The aim is to find the strain along [010] under uniaxial stress at which ZrWMo2N4 (P2/m) has a volume per atom of 10.58 Å³, to within 0.02 Å³. Calculations were carried out with r2SCAN in VASP. Calculations are available only at -1.5, 0, +1.5 and +3 %.

The search begins at +1.5 %, where the result is 10.63 Å³. So far the value is too high. It is known that stretching a crystal usually gives it more volume. The search therefore continues with 0 %, and the result is 10.55 Å³. Neither 0 % nor +1.5 %, the two neighbouring settings whose results enclose 10.58 Å³, comes within the tolerance. The nearer result belongs to 0 % and amounts to 10.55 Å³. A linear estimate between the two points gives about +0.6 % for the target.